### Finding the biaxial strain in the (0001) plane that gives Mn2FeTe3 (R32) the wanted mean nearest-neighbour distance

The aim is to find the biaxial strain in the (0001) plane at which Mn2FeTe3 (R32) reaches a mean nearest-neighbour distance of 2.7071 Å, to within 0.0004 Å. We use PBE calculations, run in VASP. Calculations are only available at the following settings: -2.25, -1.5, -0.75 and 0 %.

The first run, at 0 %, gives 2.7083 Å.

So far the result is too high. We know that stretching a crystal usually moves its atoms apart, and that points the search toward −1.5 %. The run with −1.5 % gave 2.6998 Å.

With the target between the values at −1.5 % and 0 %, a run at −0.75 %, which sits between them, is the obvious next step. It gives 2.7063 Å.

Between −0.75 % and 0 % the result crosses the target of 2.7071 Å, but there is no setting between them to try, and neither result is within the tolerance. The best we have is −0.75 %, at 2.7063 Å. A linear estimate puts the crossing near −0.45 %.